The search covers 8 crystals that contain indium and seeks a minimum direct gap of 1.89 eV, within 0.05 eV, using N12 in VASP 6.6.1 for one candidate after another. The candidates and their known mean atomic masses are as follows.

| candidate | mean atomic mass (u) |
|---|---|
| Ga2In2AsP3 (Pmm2) | 67 |
| AlGaInN3 (P3m1) | 42 |
| AlInP2 (I-42d) | 51 |
| NaIn3P2Te2 (P-4m2) | 86 |
| AlInAu2O4 (R-3m) | 75 |
| LiIn3P2Te2 (P-4m2) | 84 |
| AlGaInAs3 (P3m1) | 73 |
| KIn3P2Te2 (P-4m2) | 88 |

Among crystals that contain indium, a higher mean atomic mass mostly goes with a smaller minimum direct gap, according to earlier results. The search uses this to choose candidates.

Starting with LiIn3P2Te2, the search obtains 0.85 eV. That is too low, so the next candidate has a lower mean atomic mass: AlInP2, with a mean atomic mass of 51 u. It gives 1.89 eV. This crystal is the one the search looks for, so the search stops here.